### Search among crystals that contain calcium for a specified band gap

The aim of this search is to identify, among 10 crystals that contain calcium, one whose band gap equals 2.0 eV to within 0.2 eV. Each candidate was calculated individually with VASP at the r2SCAN0 level. Structural relaxation had been carried out with HSE06 before the present calculations. Known values of mean atomic mass for the candidates are collected in the table below.

| candidate | structure | mean atomic mass (u) |
|---|---|---|
| Ca5Mg3C16 | Fmmm | 19.40 |
| Ca3Mg5C16 | Fmmm | 18.08 |
| CaH2 | fluorite | 14.03 |
| Ca4H3F5 | P-43m | 21.53 |
| Ca7MgC16 | Fmmm | 20.71 |
| CaF2 | fluorite | 26.02 |
| BaCaSnO4 | Cmc2_1 | 51.44 |
| Ca4H7F | P-43m | 15.53 |
| CaC2 | P4_2/mnm | 21.37 |
| CaHF | half-Heusler | 20.03 |

Among crystals that contain calcium, a higher mean atomic mass has in earlier results mostly gone with a larger band gap. The selection of candidates was guided accordingly.

We began with Ca4H7F, obtaining a band gap of 3.1 eV. This is too high, so a crystal with a lower mean atomic mass was chosen next: CaH2, with a mean atomic mass of 14.03 u. It gives 2.0 eV. The search thus ends with this crystal, whose value agrees with the target of 2.0 eV within the tolerance.